Search over strain along [110] under uniaxial stress for Zn2TeSe (P-4m2), target maximum zone-centre phonon frequency without LO shift 210.2 cm⁻¹ within 0.6 cm⁻¹, using PBE in SIESTA 5.4.2. Only -1, 0, +1 and +2 % are available as settings.

Start at 0 %, giving 211.5 cm⁻¹.

Too high. A second run at +1 % shows which way to go. It gives 208.7 cm⁻¹.

Between 0 % and +1 % the result crosses the target of 210.2 cm⁻¹, but both miss the tolerance, and there is no setting between them. Best result: 211.5 cm⁻¹, for 0 %. A straight line between the two reaches the target near +0.5 %.